We are looking for a crystal among 13 films that contain oxygen whose ionisation energy is 4.60 eV, to within 0.10 eV. Each candidate is calculated with PBE in Quantum ESPRESSO, one after the other. Below are the values of mean nearest-neighbour distance for all candidates, as obtained in earlier calculations.

```
candidate         crystal structure    film  mean nearest-neighbour distance (Å)
PbSbBrO2(100)                  I4mm   7.9 Å                                 2.34
YNbO4(010)                     Imm2   6.6 Å                                 1.94
TiNbO4(001)                  P2_1/c   5.1 Å                                 1.89
NaAgO(110)             half-Heusler   6.0 Å                                 2.17
Al2O3(100)                     C2/m  11.6 Å                                 1.80
NbVO5(100)                   Pmn2_1   3.7 Å                                 1.74
Zr3VO8(001)                    Immm   6.8 Å                                 1.95
HfAl2PbO6(11-20)              P-3m1   5.2 Å                                 1.91
SnPbO2(110)                    Imma   5.9 Å                                 2.18
ZnWO4(010)                     P2/c  11.6 Å                                 1.88
CaV2O6(110)                    C2/m  13.8 Å                                 1.77
TaSi2BiO8(100)                I-4m2  10.3 Å                                 1.74
CaMoO4(001)                  I4_1/a   5.8 Å                                 1.87
```

Earlier results for films that contain oxygen show that those with a larger mean nearest-neighbour distance mostly have a lower ionisation energy. We use this to guide the choice of candidates. We started with NbVO5(100), which gives 7.05 eV. That is too high, so the next candidate should have a larger mean nearest-neighbour distance. We chose NaAgO(110), whose mean nearest-neighbour distance is 2.17 Å, and it gives 3.97 eV. The target lies higher, so we went to a crystal with a smaller mean nearest-neighbour distance: Zr3VO8(001), at 1.95 Å, which gives 4.63 eV. This is within the tolerance, so this crystal is the one sought.